**Adjusting strain along [100] under uniaxial stress to reach a chosen density in TaWMo2S8 (Pmm2)**

Goal for TaWMo2S8 (Pmm2): find the strain along [100] under uniaxial stress that gives a density of 6.41 g/cm³, to within 0.01 g/cm³. Runs are done in tblite 0.8.0 at the GFN1-xTB level. We can set up runs at 0, +1.2, +2.4 and +3.6 % and at no other setting.

The first setting tried is 0 %, which gives 6.55 g/cm³. Stretching a crystal usually lowers its density. With the value too high, that points to +1.2 % as the next setting. Result: 6.50 g/cm³. On a linear estimate the target lies at about +3.4 %. The closest setting that can be run is +3.6 %: 6.41 g/cm³. That is within the tolerance of the target, so the search stops here.